For Pb (fcc), we searched for the share of Pb replaced by Al that brings the density to 2.595 g/cm³, allowing a deviation of 0.400 g/cm³, using PBEsol as implemented in Quantum ESPRESSO 7.5. Runs are available at 0, 25, 50, 75 and 100 % and at no other settings.

Our first calculation was done at 25 %. It yields 9.795 g/cm³. The result is above the target, but from one run the direction to take is unclear. A run at 75 % gives 5.790 g/cm³. The last step went the right way but not far enough, so we continued to 100 %. This gives 2.762 g/cm³. The result falls within the tolerance, so this setting is the one we keep.